Calculations with PBEsol, run in VASP, are used to find the pressure that gives ZrHfPb2O6 (P4/mmm) a lattice parameter a of 4.0824 Å within 0.0020 Å. The runs are restricted to the settings 0, 2, 4 and 6 GPa. Intermediate values cannot be computed.

The first run, at 0 GPa, gives 4.1246 Å. It is known that pressure usually shortens the lattice parameters. With the current value too high, this points to 2 GPa as the next setting, which gives 4.1094 Å. Drawing a straight line through the last two results places the target at about 5.6 GPa. The run is made at 6 GPa, the nearest setting, and gives 4.0811 Å. This agrees with the target of 4.0824 Å within the tolerance. The search stops.